The question considered is which of 11 crystals that contain phosphorus reaches a formation energy of -0.60 eV/atom, with a tolerance of 0.02 eV/atom. The formation energy is computed candidate by candidate, with PBEsol+D3(BJ) in SIESTA.

Earlier calculations give the following values of volume per atom for the candidates.

\begin{tabular}{lrr}
\hline
candidate & structure & volume per atom (Å³) \\
\hline
AlIn5P6 & P3m1 & 24.28 \\
K5AuAsP & P6\_3mc & 30.36 \\
Al5As2P3 & R3m & 21.17 \\
AlGaPN & R3m & 14.90 \\
GaIn3P4 & P-43m & 23.78 \\
Al5As4P & R3m & 22.20 \\
AlGa6As5P2 & Cm & 21.78 \\
Ca3AsPO8 & R3m & 11.65 \\
GaInP2 & P3m1 & 22.52 \\
Al7Sb4P3 & Imm2 & 24.79 \\
AlGa3P2N2 & Cmm2 & 15.13 \\
\hline
\end{tabular}

Among crystals that contain phosphorus, a larger volume per atom has mostly gone with a higher formation energy in earlier results, and the search uses this as a guide.

The first calculation, for GaIn3P4, yields -0.18 eV/atom.

To bring the result down, a crystal with a smaller volume per atom is chosen, namely AlGa6As5P2 at 21.78 Å³, and it yields -0.32 eV/atom.

As the result exceeds the target, the next candidate should have a smaller volume per atom. Al5As2P3, with 21.17 Å³, yields -0.45 eV/atom.

The value is above the target. Next comes a crystal with a smaller volume per atom: AlGa3P2N2, at 15.13 Å³. Its result is -0.47 eV/atom.

As the result exceeds the target, the next candidate should have a smaller volume per atom. AlGaPN, with 14.90 Å³, yields -0.59 eV/atom.

This crystal is the one that was sought, and the search ends here.